Which of these 9 films with (010) faces that contain phosphorus has a minimum direct gap of 1.11 eV, within 0.07 eV? We calculate the minimum direct gap one candidate at a time with PBEsol in Quantum ESPRESSO.

The table below collects the mean nearest-neighbour distance of each candidate, taken from earlier calculations.

| candidate | crystal structure | film | mean nearest-neighbour distance (Å) |
|---|---|---|---|
| Al2GaP3(010) | Imm2 | 5.8 Å | 2.342 |
| Al3GaIn2As3P3(010) | Cm | 18.2 Å | 2.405 |
| In3SbP2(010) | Imm2 | 19.3 Å | 2.583 |
| GaPN2O(010) | Cm | 13.2 Å | 1.642 |
| Na3PN2O6(010) | Imm2 | 10.5 Å | 1.608 |
| Al2B2PN3(010) | Cm | 5.4 Å | 1.556 |
| B4PN3(010) | Cm | 4.1 Å | 1.541 |
| AlGaBP3(010) | Imm2 | 3.6 Å | 2.101 |
| AlGa3As3P(010) | Cm | 9.9 Å | 2.392 |

In earlier results for films with (010) faces that contain phosphorus, those with a larger mean nearest-neighbour distance have tended to show a smaller minimum direct gap, and we use that to choose the next candidate.

Starting with Na3PN2O6(010), we get a minimum direct gap of 2.41 eV.

That is too high, so we moved to a crystal with a larger mean nearest-neighbour distance: AlGa3As3P(010), at 2.392 Å. It gives 1.09 eV.

With that, we have found the crystal we wanted, and no further candidates need checking.